Our task is to find the biaxial strain in the (0001) plane that brings the density of Zr3HfN4 (P-6m2) to 9.129 g/cm³, within 0.020 g/cm³. Each trial is a calculation with PBEsol, run in VASP. Not every setting can be computed. The runs are limited to -2.25, -1.5, -0.75 and 0 %.

We start at 0 %. The result is 9.027 g/cm³. Here the result is too low. Since stretching a crystal usually lowers its density, we can tell where to look rather than guess. The next run uses -1.5 %, and it yields 9.231 g/cm³. Following the straight line through the last two runs leads to about -0.75 %. So the next run is at -0.75 %, which yields 9.130 g/cm³. This is within the tolerance of the target, so the search ends after three runs.